The question here is at which biaxial strain in the (010) plane the density of CaZn3O4 (Amm2) reaches 4.49 g/cm³, within 0.01 g/cm³. We answer it with rigid-ion Morse calculations in LAMMPS 22 Jul 2025. Keep in mind that runs are possible only at -2, -1, 0, +1 and +2 %, and at no other setting.

A first run at 0 % gives 4.53 g/cm³.

Here the physics tells us where to go: stretching a crystal usually lowers its density. Our value is too high, so we step to +1 % and get 4.49 g/cm³. This is close enough to 4.49 g/cm³, and we can stop after two runs.